**Screening crystals that contain bismuth for a chosen value of the shear modulus**

Among 11 crystals that contain bismuth, we look for one with a shear modulus of 49 GPa, within 2 GPa. Each candidate is calculated in turn, using SevenNet-l3i5 in SevenNet. The following table collects the mean nearest-neighbour distance of the candidates, as found in earlier calculations.

```json
[
  {"candidate": "Pd3Bi2O2", "structure": "R-3m", "mean nearest-neighbour distance (Å)": 2.333},
  {"candidate": "Sr2RuBiO6", "structure": "C2/m", "mean nearest-neighbour distance (Å)": 2.133},
  {"candidate": "ScGaBi2O6", "structure": "R3", "mean nearest-neighbour distance (Å)": 2.079},
  {"candidate": "AgBiTeO", "structure": "P4/nmm", "mean nearest-neighbour distance (Å)": 2.659},
  {"candidate": "K3Bi", "structure": "Fm-3m", "mean nearest-neighbour distance (Å)": 3.780},
  {"candidate": "MnCoBi2Sb2", "structure": "Pm", "mean nearest-neighbour distance (Å)": 2.619},
  {"candidate": "InCoAu2Bi", "structure": "P3m1", "mean nearest-neighbour distance (Å)": 2.763},
  {"candidate": "Bi8TeSe3O8", "structure": "C2/m", "mean nearest-neighbour distance (Å)": 2.535},
  {"candidate": "Bi2SbAs3", "structure": "Cm", "mean nearest-neighbour distance (Å)": 2.710},
  {"candidate": "Al2RuBiO6", "structure": "R3", "mean nearest-neighbour distance (Å)": 1.952},
  {"candidate": "InNi2Bi", "structure": "Pmn2_1", "mean nearest-neighbour distance (Å)": 2.643}
]
```

For crystals that contain bismuth, previous results suggest that the shear modulus is mostly lower where the mean nearest-neighbour distance is larger. The choice is guided by this.

We calculate Al2RuBiO6 first and obtain 73 GPa. The value exceeds the target, so we turn to a crystal with a larger mean nearest-neighbour distance. For Bi8TeSe3O8, at 2.535 Å, the result is 26 GPa. The linear estimate from the last two results places the target near a mean nearest-neighbour distance of 2.250 Å. The closest remaining candidate is Pd3Bi2O2, at 2.333 Å, which yields 22 GPa. The result for Pd3Bi2O2 runs against the guide and away from the target, which shows that the mean nearest-neighbour distance alone does not settle the matter. The search continues. To bring the value up, we pick ScGaBi2O6, whose mean nearest-neighbour distance of 2.079 Å is smaller. This yields 48 GPa. Since the result lies within the tolerance, this is the crystal sought and no further candidates need checking.